For Al4In3As4P3 (R3m), which pressure brings the mean nearest-neighbour distance to 2.433 Å, within 0.002 Å? We calculate it with GFN1-xTB, using tblite. The available runs are at 0, 1.5, 3 and 4.5 GPa only.

Starting from 0 GPa, we obtain 2.464 Å. We are too high at the moment. We know that pressure usually brings the atoms closer together. That points to 3 GPa, which gives 2.432 Å.

That is within the tolerance, so the search stops here. For exactly 2.433 Å, interpolation gives a setting of about 2.91 GPa.